Crystals that contain phosphorus: screening for a target effective hole mass

Target for this search: an effective hole mass of 0.161 mₑ, within 0.010 mₑ, among 12 crystals that contain phosphorus. The candidates are calculated one by one with GLLB-SC in GPAW. The geometries were not relaxed in these calculations but taken from an earlier relaxation with PBE. The minimum direct gap of each candidate is known from earlier calculations and is listed below.

| candidate | structure | minimum direct gap (eV) |
|---|---|---|
| AlIn4P5 | Imm2 | 1.79 |
| B6P | R-3m | 3.82 |
| GaP | zinc blende | 2.69 |
| Al2InP3 | Cmc2_1 | 3.16 |
| AlInAsP | R3m | 1.50 |
| Al2Ga4Sb3P3 | P-4m2 | 0.73 |
| Ga8SbP7 | Cm | 0.68 |
| Ga3As2P | Cm | 1.17 |
| Ga2AsP | R3m | 1.40 |
| Al2GaP3 | P3m1 | 3.19 |
| GaAlP2 | R3m | 2.88 |
| Al4AsP3 | Amm2 | 2.54 |

In earlier work on crystals that contain phosphorus, crystals with a larger minimum direct gap have mostly shown a larger effective hole mass. The next candidate is chosen with this in mind.

For AlInAsP, the first candidate, the calculation gave 0.233 mₑ. The result exceeds the target. The next candidate is therefore Al2Ga4Sb3P3, whose minimum direct gap is smaller at 0.73 eV. Its result was 0.150 mₑ. The value lies below the target. The next calculation was for Ga3As2P, which has a larger minimum direct gap (1.17 eV), and the result was 0.155 mₑ. The result matches the target of 0.161 mₑ, so this is the crystal that was looked for. The search took three runs.